Finding a target band gap among crystals that contain aluminium

Among 12 crystals that contain aluminium, I searched for the one whose band gap is 6.242 eV, with a tolerance of 0.200 eV. I calculated the band gap for each candidate in turn using PBEsol0 in VASP 6.6.1. The crystal structures used here had already been relaxed with PBE. The candidates and their known mean atomic mass are given in the following table.

| candidate | structure | mean atomic mass (u) |
|---|---|---|
| CaAl2Si2O8 | P-3c1 | 21.40 |
| Al2In4As3P3 | P3m1 | 69.24 |
| ScAlO3 | R3c | 23.99 |
| Al7InN8 | Pm | 25.98 |
| AlP | zinc blende | 28.98 |
| AlB2N3 | I-4m2 | 15.10 |
| YScAlN3 | I4mm | 33.81 |
| Al3Ga3Sb3As2P | P31c | 69.68 |
| Mg2VAlO6 | Cc | 22.25 |
| ScAlIn2N4 | Pmmm | 44.70 |
| Al4In2Sb4AsP | P3m1 | 77.54 |
| LaAl2BiO6 | R3 | 49.78 |

Since earlier results for crystals that contain aluminium show that a higher mean atomic mass mostly means a smaller band gap, I used the mean atomic mass to decide where to look next.

The first candidate I calculated was Al3Ga3Sb3As2P, and its band gap came out as 1.498 eV. To bring the result up, I went to ScAlO3, which has a lower mean atomic mass (23.99 u). Its result was 7.337 eV. I drew a straight line through my last two results, which reaches the target at a mean atomic mass of roughly 32.56 u. I therefore chose YScAlN3, whose mean atomic mass is 33.81 u, and got 2.142 eV. From a linear estimate based on the last two results, the target should lie near a mean atomic mass of 26.06 u. The closest remaining candidate was Al7InN8, at 25.98 u, which gave 4.459 eV. In the end, the search gave no crystal in the range I needed. My results and the search rule placed the wanted mean atomic mass between 23.99 u and 25.98 u, and none of the candidates still open to me has a value there. The nearest result I obtained belongs to ScAlO3, with 7.337 eV.